Looking through crystals that contain titanium for the maximum zone-centre phonon frequency without LO shift we are after

We have 13 crystals that contain titanium. We want one with a maximum zone-centre phonon frequency without LO shift of 540.20 cm⁻¹, give or take 20.00 cm⁻¹. Each candidate is calculated separately with MACE-MPA-0 in MACE.

Here is the volume per atom of each candidate. We know these from earlier calculations.

```
candidate,structure,volume per atom (Å³)
ZrTi2Pb3O9,Cmmm,13.426
TiTaC,R3m,13.484
TiCdN2,I-42d,14.110
Ti2V2CN,Pm,11.789
TiNbN2,P3m1,12.424
Zr3HfTi4Si8,Pmm2,16.405
HfTiC2,R-3m,11.455
ZrHfTiO6,P3m1,10.582
HfTi3Si6Ge2,P2,15.105
Ca3TiAs2C,P-6m2,22.873
CaTi2ZnO6,P4/mmm,11.547
TiCoGe2,P4/mmm,13.891
Hf2TiVO8,P-42m,10.554
```

We can lean on earlier results for crystals that contain titanium. In those, the maximum zone-centre phonon frequency without LO shift is mostly lower where the volume per atom is larger. So we pick candidates with that in mind.

The search begins with Zr3HfTi4Si8. Its maximum zone-centre phonon frequency without LO shift is 373.29 cm⁻¹.

We fell short. So we pick TiCoGe2, which has a smaller volume per atom of 13.891 Å³. The result is 224.62 cm⁻¹.

The result for TiCoGe2 moved away from the target. That goes against the rule of thumb. So the volume per atom is not all that matters. We fell short. So we pick ZrHfTiO6, which has a smaller volume per atom of 10.582 Å³. The result is 631.71 cm⁻¹.

Fit a line through the two latest results. It suggests a volume per atom of roughly 11.326 Å³. Among the rest, HfTiC2 is closest with 11.455 Å³. That gives 686.98 cm⁻¹.

The rule of thumb fails for HfTiC2. Its result is further from the target. The volume per atom is only part of the picture. Since the value is too high, a candidate with a larger volume per atom is chosen. TiTaC (13.484 Å³) gives 551.31 cm⁻¹.

That result falls inside the tolerance. The search ends here with this crystal, after five runs.